The task is to bring the in-plane stress of AlGaO3 (Cm) to -7.206 GPa, within 0.700 GPa, by changing the biaxial strain in the (001) plane. Each run is a PBEsol calculation in VASP 6.6.1. Only a fixed set of settings can be used. These are -2, -1, +1 and +2 %.

Our first calculation is at +2 %. It yields 6.999 GPa.

With the value too high, and knowing that more stretching needs more tensile stress, we choose +1 %. This run gives 3.532 GPa.

A linear estimate puts the target at about -2.1 %. We choose the nearest setting, -2 %. The run gives -6.755 GPa.

The result lies within the tolerance of the target value. We stop.